Which biaxial strain in the (0001) plane gives AlGaIn6N8 (P3m1) the wanted minimum direct gap

At which biaxial strain in the (0001) plane does the minimum direct gap of AlGaIn6N8 (P3m1) reach 0.388 eV, within 0.002 eV? We answer this with PBEsol+D3(BJ) calculations in SIESTA. The crystal structures had been relaxed with r2SCAN before these calculations. We can run the calculation at -1.2, 0, +1.2 and +2.4 %, but not at any other setting.

We start at 0 % and obtain 0.393 eV. The first value is too high, and one point gives no direction. The run at -1.2 % returns 0.394 eV. Since the last step moved away from the target, we try +1.2 % on the other side. The result is 0.381 eV. No setting meets the tolerance. The target of 0.388 eV lies between the results for 0 % and +1.2 %, which are neighbouring settings, but neither is close enough. The nearer one is 0 %, with 0.393 eV. A straight line between the two results reaches the target at about +0.5 %.